# Worked solution: matching the maximum atomic spin moment of MnFeNi9Pt (P4mm) by choice of biaxial strain in the (110) plane

Question: for which biaxial strain in the (110) plane is the maximum atomic spin moment of MnFeNi9Pt (P4mm) equal to 3.014 μB, within 0.006 μB? I settle it with calculations at the PBEsol level in Quantum ESPRESSO. Runs are only possible at -2.4, -1.6, -0.8 and 0 %.

My first calculation is at 0 %, and the result is 3.138 μB. Starting from the extreme setting gave a value that is too high, so I move inward to -1.6 %. The result is 3.061 μB. I draw a straight line through the last two results. It meets the target near -2.58 %, so I run at -2.4 %, the closest setting, and get 3.016 μB. With this I have met the target of 3.014 μB after three runs.